**Determination of the thickness of a film with (100) faces at which Ge3C (P-4m2) attains a specified work function**

At what thickness of a film with (100) faces does the work function of Ge3C (P-4m2) reach 4.8 eV, within 0.1 eV? Calculations with PBEsol in SIESTA 5.4.2 are used to answer this. The settings open to calculation are restricted to 5.4, 9.1, 12.7 and 16.3 Å.

The initial run is made at 16.3 Å and gives 4.3 eV. The search began at the end of the range. That first value was too low. So the remaining settings all lie on one side. Next comes 9.1 Å, which gives 4.6 eV. The change was in the right direction but too small, and 5.4 Å, further along, is tried next, giving 4.8 eV. That result lies within the tolerance, and the search is complete.